The task is to find the biaxial strain in the (010) plane at which the volume per atom of NaLi2F3 (P2/m) reaches 9.76 Å³, within 0.01 Å³. We answer this with PBEsol calculations in VASP 6.6.1. The available settings are -1, -0.5, 0, +0.5 and +1 %. Nothing in between can be computed.

The first run, at -1 %, gives 9.50 Å³.
A value that is too low has to be corrected, and because stretching a crystal usually gives it more volume, the correction means going to 0 %. That run gives 9.62 Å³.
Drawing a straight line through the last two results, the target lies near +1.17 %. The nearest available setting, +1 %, gives 9.76 Å³.
With 9.76 Å³ at +1 %, we are within tolerance, so the search ends here after three runs.